### Which of the films with (001) faces that contain oxygen has the wanted electron affinity?

The task is to find which of 10 films with (001) faces that contain oxygen has an electron affinity of 2.5 eV, within 0.1 eV. For this, the electron affinity of one candidate after another is calculated with LDA, using GPAW. Before the search is started, the known values of band gap for the candidates are listed, taken from earlier calculations.

| candidate | crystal structure | film | band gap (eV) |
|---|---|---|---|
| HfO2(001) | rutile | 4.8 Å | 2.47 |
| ZnSnO3(001) | C2/m | 17.4 Å | 1.43 |
| BaSnPbO4(001) | – | 13 Å, Pb at the surface | 2.40 |
| Hf3TiO8(001) | Immm | 10.0 Å | 1.53 |
| BaSrSnO4(001) | – | 13 Å, Sr at the surface | 2.86 |
| Ta2O5(001) | C2/m | 6.9 Å | 2.54 |
| HfWO4(001) | P2_1/c | 5.1 Å | 0.94 |
| BaCO3(001) | Pnma | 4.4 Å | 3.67 |
| Si5Se2O8(001) | – | 9 Å, Se at the surface | 2.19 |
| AlGaO3(001) | C2/m | 11.0 Å | 1.53 |

From earlier results it is known that, for films with (001) faces that contain oxygen, the electron affinity is mostly smaller when the band gap is larger. This rule, which is limited to films with (001) faces that contain oxygen, is followed here. The search is started with BaSnPbO4(001). Its electron affinity comes out as 3.0 eV. The result lies above the target. For this reason HfO2(001) is taken next, as its band gap is larger (2.47 eV). A value of 2.5 eV is obtained. So the answer is HfO2(001): its result of 2.5 eV meets the target.